At which pressure does the band gap of SnSiO4 (R-3m) reach 4.883 eV, within 0.030 eV? We answer this with calculations using HSE06@PBE in GPAW 26.7.0. The structures used here were relaxed beforehand with r2SCAN, another method. Runs are available at 0, 2, 4 and 8 GPa and at no other settings.

We start at 0 GPa and get 4.727 eV. The value from the first run, made at the end of the range, is too low. The remaining settings all lie on one side, so 4 GPa comes next. It yields 5.047 eV. The straight line through our last two points crosses the target near 1.9 GPa. Running at 2 GPa, the closest setting, gives 4.896 eV. This result is close enough to the target, so the search stops after three runs.

To close this part, the following table gathers all the runs in the order they were carried out.

```
pressure (GPa)  band gap (eV)
0                       4.727
4                       5.047
2                       4.896
```